The shear strain between [110] and [001] at which InP (zinc blende) reaches a set band gap

At which shear strain between [110] and [001] does the band gap of InP (zinc blende) come to 0.33 eV, within 0.01 eV? The search answers this with LDA calculations in Elk 10.4.9. These calculations start from structures relaxed with PBEsol. Calculations are available only at 0, +1.2, +2.4 and +3.6 %.

The first run is at 0 %. It gives 0.46 eV.

A value that is too high came from the first run. That run used a setting at the end of the range. The remaining candidates all lie on one side. +1.2 % comes next. The result is 0.42 eV.

The straight line through the last two points gives +3.9 %. The nearest possible setting is +3.6 %. There the value is 0.33 eV.

The result matches the target of 0.33 eV within the tolerance. No further run is needed.